Problem: at which thickness of a film with (11-20) faces does the surface energy of MgNiO2 (R-3m) reach 1.685 J/m², within 0.006 J/m²? I answer this with PBE calculations in Quantum ESPRESSO. The settings available to me are 4.5, 6, 7.5 and 9 Å, and nothing in between.

A first run at 9 Å yields 1.802 J/m². Starting from the extreme setting gave a value that is too high, so I move inward to 6 Å. The result is 1.775 J/m². The direction was right, the step too small, so I try 4.5 Å further on, which gives 1.688 J/m². The result lies within the tolerance, and I end the search.